## Sr2MoO4 (I4/mmm): solving for the pressure at a given lattice parameter a

Question: at which pressure does the lattice parameter a of Sr2MoO4 (I4/mmm) reach 3.82 Å, within 0.01 Å? We answer it with calculations using PET-OMAD-S in UPET. The available settings are 0, 2, 4 and 8 GPa. There are no runs at any other setting.

Starting point: 4 GPa, which gives 3.85 Å.

The value so far is too high. Since pressure usually shortens the lattice parameters, the next setting to try is 8 GPa, on the side that this points to. It gives 3.82 Å.

Inside the tolerance. The search finishes after two runs.